The target is a band gap of 7.50 eV for ZrSi2O6 (C222), with a tolerance of 0.01 eV. The setting to be varied is the biaxial strain in the (001) plane. All runs use PBE0@PBE in GPAW. The crystal structures had been relaxed beforehand with r2SCAN. The choice of setting is limited. A run can be made at 0, +1.2, +2.4 and +3.6 % only.

At 0 %, the starting point, the value is 7.54 eV. The value from the first run is too high. That run used the outermost setting, so nothing lies further in that direction. We therefore turn to +1.2 %, and obtain 7.53 eV. This moved toward the target but stopped short. A run further along, at +2.4 %, gives 7.50 eV. This lies within the tolerance of the target, so the search ends.

The table gives every run from the steps above. Rows follow the order of calculation.

```
strain (%),band gap (eV)
0,7.54
1.2,7.53
2.4,7.50
```